Among 11 crystals that contain lithium, we want one whose elastic constant C12 comes to 46.40 GPa, within 4.00 GPa. Calculations run one candidate at a time with MACE-MPA-0 in MACE. The table below lists the mean nearest-neighbour distance for each candidate, taken from earlier calculations.

```
candidate      structure  mean nearest-neighbour distance (Å)
Li3Cd              Fm-3m                               2.8941
BaLi9Co2          P6/mmm                               2.6589
Li6FePb2           P-62m                               2.8371
Li2TiWO6              R3                               1.9069
LiAu2N            P4/mmm                               2.0717
Li2O        antifluorite                               2.0191
RbLiTi4O8          F-43m                               2.0637
SrLiIn3P4          P-43m                               2.5861
Li4GaIn2As          R-3m                               2.7652
Ca2LiTl          Heusler                               3.3480
LiCrRu2          Heusler                               2.5188
```

In earlier results for crystals that contain lithium, the ones whose mean nearest-neighbour distance is larger mostly have an elastic constant C12 that is lower, so the mean nearest-neighbour distance is a useful guide here.

The first candidate is BaLi9Co2, and its elastic constant C12 comes out as 13.39 GPa. That is too low, so a crystal with a smaller mean nearest-neighbour distance is next: LiAu2N, whose mean nearest-neighbour distance is 2.0717 Å. It gives 51.18 GPa. The result is too high, so the next mean nearest-neighbour distance should be larger. LiCrRu2 has 2.5188 Å. It gives 119.55 GPa. The step to LiCrRu2 went against expectations and away from the target. The mean nearest-neighbour distance alone does not decide the outcome, and we continue from here. Being too high, this points towards a larger mean nearest-neighbour distance. The candidate SrLiIn3P4, with a mean nearest-neighbour distance of 2.5861 Å, gives 45.64 GPa. This crystal meets the requirement, which finishes the search after four runs.